# Shear strain between [001] and [110] needed for a given mean nearest-neighbour distance in LiAu (CsCl type)

This search varies the shear strain between [001] and [110] for LiAu (CsCl type). The target is a mean nearest-neighbour distance of 2.646 Å, give or take 0.003 Å. The calculations use AM05 in VASP. Runs are possible only at 0, +1.5, +3 and +4.5 %.

At +4.5 %, the first run yields 2.608 Å.

The first run sat at the edge of the available settings. Its value came out too low. All remaining candidates lie on one side, and +1.5 % is next. It yields 2.645 Å.

The tolerance is met, so the search ends. It took two runs in total.